Searching among crystals of space group P3m1 for a target minimum direct gap

The aim is to find which of 9 crystals of space group P3m1 has a minimum direct gap of 0.51 eV, within 0.03 eV. The minimum direct gap is calculated for one candidate at a time with GLLB-SC in GPAW 26.7.0. Before these calculations, the structures were relaxed with a different method, rVV10. For every candidate, the mean atomic mass is known beforehand, as shown below.

```
candidate,mean atomic mass (u)
GeBi3SbTe7,142.88
WMoTe3S,115.77
ScGe2SbTe5,105.55
SiGeP2,40.67
Mo2TeS3,69.28
ScGe2SbS5,52.48
In3GeSbSe7,90.97
Ga4TeSe3,80.43
GeBi2Sb2Se7,107.24
```

Among crystals of space group P3m1, a higher mean atomic mass has mostly come with a smaller minimum direct gap in earlier results. The search used this to decide which candidate to try.

The first calculation, for ScGe2SbS5, gives 1.44 eV.

Because this is too high, we move to a higher mean atomic mass and calculate GeBi2Sb2Se7, whose mean atomic mass is 107.24 u. This gives 0.52 eV.

This is within the tolerance, and the search ended after two runs with this crystal.